# Reaching a target maximum zone-centre phonon frequency without LO shift in Al2Pt (antifluorite) by adjusting the pressure

At what pressure does the maximum zone-centre phonon frequency without LO shift of Al2Pt (antifluorite) come to 306.6 cm⁻¹, within 1.0 cm⁻¹? Calculations with r2SCAN in the unnamed code answer this. The available settings are limited to 0, 1.5, 3 and 4.5 GPa.

Starting at 0 GPa, the result is 297.2 cm⁻¹. The first run already used a setting at one end of the range, and its result came out too low. That leaves only the settings on one side, so the next run uses 3 GPa, which gives 308.9 cm⁻¹.

The target lies between the results at 0 GPa and 3 GPa, so we try 1.5 GPa, which lies between them. It gives 303.1 cm⁻¹. Neither 1.5 GPa nor 3 GPa, which are neighbours among the settings, gives a result within the tolerance, although the target of 306.6 cm⁻¹ lies between their results. The closest is 3 GPa, with 308.9 cm⁻¹. A straight line between the two points reaches the target at about 2.4 GPa.

The following table gathers every run described so far, listed in the order they were made.

| pressure (GPa) | max. phonon at Γ, no LO shift (cm⁻¹) |
|---|---|
| 0 | 297.2 |
| 3 | 308.9 |
| 1.5 | 303.1 |